This workflow looks for the pressure that brings the mean nearest-neighbour distance of Cs2AgBiBr6 (Fm-3m) to 2.88 Å, allowing a deviation of 0.01 Å, and answers the question with r2SCAN calculations in GPAW 26.7.0. Runs are possible only at the following settings: 0, 1.5, 3 and 6 GPa.

The first run, at 0 GPa, gives 3.06 Å. The value obtained so far is too high. Because pressure usually brings the atoms closer together, the search moves to 3 GPa, which gives 2.95 Å. From the last two points, a linear estimate places the target at roughly 4.9 GPa. The run at 6 GPa, the closest setting on offer, returns 2.88 Å. With this, the target of 2.88 Å is met within the tolerance, and no further runs are needed.